Which of 12 crystals that contain molybdenum has a maximum zone-centre phonon frequency without LO shift of 465.89 cm⁻¹, within 20.00 cm⁻¹, is determined by calculating the maximum zone-centre phonon frequency without LO shift of one candidate at a time with MACE-MPA-0 in MACE. Values of mean nearest-neighbour distance for the candidates, as obtained in earlier calculations, are collected below.

| candidate | structure | mean nearest-neighbour distance (Å) |
|---|---|---|
| W3MoB8 | P3m1 | 1.9419 |
| Hf4MoN5 | R-3m | 2.2403 |
| MoSnO4 | Cmmm | 2.0529 |
| Hf5MoC4 | P-3m1 | 2.2284 |
| TaWMoN3 | P-6 | 2.0494 |
| CoMoSi | Pnma | 2.3386 |
| HfTiMo2N2 | Pm | 2.0938 |
| NbW2Mo2 | C2/m | 2.7402 |
| CoIrMo2 | P3m1 | 2.6096 |
| CoMoSi | half-Heusler | 2.4076 |
| Zr2TiMo2N5 | R-3m | 2.2131 |
| MoSb | WC type | 2.7141 |

Within crystals that contain molybdenum, earlier results associate a larger mean nearest-neighbour distance mostly with a lower maximum zone-centre phonon frequency without LO shift, which guides the choice.

The first calculation, for MoSb, gives 213.51 cm⁻¹. This is below the target, so a crystal with a smaller mean nearest-neighbour distance is taken next: CoMoSi (half-Heusler), with a mean nearest-neighbour distance of 2.4076 Å. It gives 286.68 cm⁻¹. With the value too low, the next choice is Hf5MoC4, whose mean nearest-neighbour distance of 2.2284 Å is smaller. The calculation gives 599.68 cm⁻¹. From the last two results, a linear estimate locates the target at a mean nearest-neighbour distance of about 2.3050 Å. CoMoSi (Pnma), at 2.3386 Å, is the closest candidate left and gives 392.54 cm⁻¹. A straight line through the last two results places the target at a mean nearest-neighbour distance of about 2.2996 Å. Of the remaining candidates, Hf4MoN5 comes closest, at 2.2403 Å, and gives 469.76 cm⁻¹. The result agrees with the target of 465.89 cm⁻¹ within the tolerance, and this crystal is therefore the one that was sought.